Calculations with PBE in CP2K 2026.2 are used to find the strain along [100] under uniaxial stress at which TiTa (Cmmm) attains a transverse strain of 0.55 %, to within 0.10 %. Calculations are available only at the settings -2.4, -1.2, +1.2 and +2.4 %.

Starting at +1.2 %, the calculation returns -0.50 %.

The value obtained so far is too low. Since a crystal that is stretched in one direction usually shrinks across it, the next run uses -2.4 %, which gives 1.08 %.

By a linear estimate through the last two points, the target lies at about -1.2 %. The next run therefore uses -1.2 % and gives 0.52 %.

The target of 0.55 % is thereby met within the tolerance, and the search ends after three runs.

The table below collects the runs described above in chronological order.

| strain (%) | transverse strain (%) |
|---|---|
| 1.2 | -0.50 |
| -2.4 | 1.08 |
| -1.2 | 0.52 |